# Dependence of the density of AlBN2 (P-6m2) on pressure

Calculations with PET-MAD-S 1.6+D3(BJ) in UPET serve to find the pressure that brings the density of AlBN2 (P-6m2) to 2.428 g/cm³, to within 0.020 g/cm³. Calculations are available only at 0, 2, 4 and 8 GPa, so the answer must be chosen from these settings.

A first calculation at 0 GPa yields 2.139 g/cm³.

Because pressure raises the density, a value that is too low calls for a move to 2 GPa. That setting gives 2.297 g/cm³.

A straight line through the last two runs reaches the target near 3.7 GPa. The nearest available setting, 4 GPa, gives 2.415 g/cm³.

The result is within the tolerance, which ends the search after three runs.